Calculations with r2SCAN in GPAW serve to establish the pressure at which WB (Cmcm) attains a lattice parameter c of 3.0819 Å, within 0.0030 Å. The available runs are restricted to the settings 0, 5, 10 and 20 GPa.

A first calculation at 0 GPa gives 3.0966 Å. The last value was too high. Because pressure usually shortens the lattice parameters, the search continued at 10 GPa, where the value is 3.0681 Å.

Drawing a straight line through the two most recent results gives about 5.2 GPa for the target. The run at 5 GPa, the nearest available setting, gives 3.0819 Å. This meets the target within the tolerance, and the search is concluded.